**A crystal with a set Fermi velocity, sought among crystals of space group R-3m**

Sought: which of 11 crystals of space group R-3m has a Fermi velocity of 6.337 ×10⁵ m/s, within 0.200 ×10⁵ m/s. The Fermi velocity is calculated with PBE in CP2K, one candidate at a time.

Known mean nearest-neighbour distance of the candidates, from previous calculations:

| candidate | mean nearest-neighbour distance (Å) |
|---|---|
| TaAl | 2.89 |
| Ti2Ge | 2.53 |
| HgSnSe2 | 2.97 |
| GaCd3 | 2.97 |
| NbMn | 2.60 |
| TaBiS2 | 2.72 |
| ZrTaGe2 | 2.66 |
| LaNi2Si | 2.53 |
| HgPb | 3.37 |
| LiMoO2 | 2.10 |
| ZrVC2 | 2.18 |

Previous results for crystals of space group R-3m indicate that a larger mean nearest-neighbour distance mostly comes with a higher Fermi velocity. Candidates were chosen with this in mind.

For NbMn, taken first, the Fermi velocity is 4.485 ×10⁵ m/s.

The result is too low, so a crystal with a larger mean nearest-neighbour distance is taken next: TaAl, with 2.89 Å. It gives 4.769 ×10⁵ m/s.

Too low. Next comes HgSnSe2, whose mean nearest-neighbour distance is larger (2.97 Å). Result: 6.323 ×10⁵ m/s.

The target of 6.337 ×10⁵ m/s is met by this crystal. The search is complete after three runs.